The question is which of 10 crystals of two elements has an effective electron mass of 0.529 mₑ, within 0.020 mₑ. The effective electron mass is calculated for one candidate at a time with PBE in VASP. The atomic positions and cell shapes were taken from a prior PBEsol relaxation.

For each candidate we already have the minimum direct gap from earlier calculations:

| candidate | minimum direct gap (eV) |
|---|---|
| Ga2O3 (C2/m) | 2.314 |
| SiO2 (P4_32_12) | 5.611 |
| Si3N4 (Fd-3m) | 3.437 |
| BaF2 (Pnma) | 7.148 |
| WO3 (P2_1/c) | 1.685 |
| Si3Ge7 (R3m) | 0.361 |
| CsBr (CsCl type) | 4.657 |
| CdF2 (P3_121) | 2.253 |
| ZrO2 (P4_2/nmc) | 4.171 |
| Si4Ge (R3m) | 1.289 |

For crystals of two elements, earlier results show that those with a larger minimum direct gap mostly have a larger effective electron mass. That helps decide which candidate to try next.

First up is CsBr, and its effective electron mass is 0.303 mₑ. That is too low, so the next candidate should have a larger minimum direct gap: BaF2, with 7.148 eV. It gives 0.780 mₑ. A straight line through the last two results puts the target at a minimum direct gap of about 5.837 eV. Of the remaining candidates, SiO2 is closest, at 5.611 eV, and it gives 0.540 mₑ. This crystal matches the target within tolerance, which ends the search.